For Al2Ga2SbAs3 (R3m), the thickness of a film with (11-20) faces that brings the ionisation energy to 5.3 eV within 0.1 eV was sought through calculations with PBEsol in Quantum ESPRESSO 7.5. Calculations can be performed only at the following settings: 4.1, 6.1, 8.2 and 10.2 Å.

The search was begun at 6.1 Å, where 5.1 eV was obtained. As the value was too low and the direction of change was not yet known, a second run was made at 8.2 Å. It gave 5.0 eV. Since the last step led away from the target, the setting was changed to 4.1 Å, on the other side, yielding 5.3 eV. The target of 5.3 eV was thus met within the tolerance, and no further runs were made.